Using PBEsol in VASP, the minimum direct gap is calculated for candidates from a set of 11 crystals that contain aluminium, one after another, until one reaches 2.565 eV within 0.100 eV.

Values of the mean nearest-neighbour distance for the candidates are known from earlier calculations and are collected below.

```
candidate,structure,mean nearest-neighbour distance (Å)
Al3GaSb4,P-4m2,2.664
YScAl2O6,P2_1/c,1.844
Sc2AlIn3N6,Pm,2.208
Al2Ga2Bi2Se9,Pbam,2.471
Al3InN4,P6_3mc,1.928
AlInCu2O4,R-3m,1.893
AlGaO3,P2_1,1.747
AlCd2AgSe4,I-42m,2.490
AlIn3O6,Pm,2.022
AlGa2BP4,P3m1,2.210
AlGa2In2As5,Imm2,2.500
```

In earlier results for crystals that contain aluminium, those with a larger mean nearest-neighbour distance mostly had a smaller minimum direct gap. The search relies on this trend when choosing candidates.

The first candidate is Sc2AlIn3N6, whose minimum direct gap comes out as 1.772 eV.

The value falls short of the target. The next choice is AlIn3O6, which has a smaller mean nearest-neighbour distance of 2.022 Å, and the calculation gives 0.763 eV.

Contrary to the rule of thumb, AlIn3O6 gives a value further from the target. This shows that the mean nearest-neighbour distance does not decide the outcome alone, and the search goes on. Since the result is below the target, a crystal with a smaller mean nearest-neighbour distance is chosen next. This is AlGaO3, whose mean nearest-neighbour distance is 1.747 Å, and its result is 3.305 eV.

A straight line fitted to the previous two results reaches the target at a mean nearest-neighbour distance of about 1.827 Å. Of those not yet calculated, YScAl2O6 (1.844 Å) comes nearest and yields 3.251 eV.

This is too high, so the next candidate should have a larger mean nearest-neighbour distance: Al3InN4, with 1.928 Å. It gives 2.618 eV.

This is close enough to the target of 2.565 eV, and the search among the crystals ends here.